# Screening crystals of space group P-3m1 that contain copper by elastic constant C44

The elastic constant C44 should be 80 GPa, within 2 GPa. Candidates: 11 crystals of space group P-3m1 that contain copper, calculated in turn with PBEsol in VASP.

The table lists the formation energy of each candidate, taken from earlier calculations.

```
candidate   formation energy (eV/atom)
ScAlCu2O4                        -2.23
InCu2Au                           0.12
Cs2AlCuCl6                       -1.58
ScGaCu2O4                        -1.90
NiCuSb2                          -0.18
CuIr                              0.11
InCu2Ag                           0.19
Al2Cu                            -0.10
ScInCu2O4                        -1.81
Al3Cu2                           -0.17
CoCuSn2                          -0.08
```

Among crystals of space group P-3m1 that contain copper, a higher formation energy has mostly gone with a higher elastic constant C44 in earlier results. The search uses this to pick candidates.

1. The first candidate is ScAlCu2O4. Its elastic constant C44 comes out as 26 GPa.
2. Too low, so a crystal with a higher formation energy is next: Al2Cu (formation energy -0.10 eV/atom). It gives 81 GPa.

The result is close enough to 80 GPa, and the search ends with this crystal.